Finding the share of Bi replaced by Sb that gives NiBi (NiAs type) the wanted lattice parameter c

This page tracks a search: what share of Bi replaced by Sb brings the lattice parameter c of NiBi (NiAs type) to 5.1744 Å, to within 0.0030 Å? The calculations use PBEsol in VASP 6.6.1. We can run the calculations only at 0, 16.7, 50, 83.3 and 100 %.

Starting at 83.3 %, we obtain 5.1007 Å. This is too low, and one run does not show which way to go, so we try 100 % next. It gives 5.0718 Å. A straight line through the last two points meets the target at roughly 41 %. At 50 %, the nearest setting, we get 5.1587 Å. The direction is right but the step falls short. A run at 16.7 % gives 5.1677 Å. Since the last step helps but is too small, we go on to 0 % and obtain 5.1742 Å. The result falls within the tolerance, and we stop after five runs.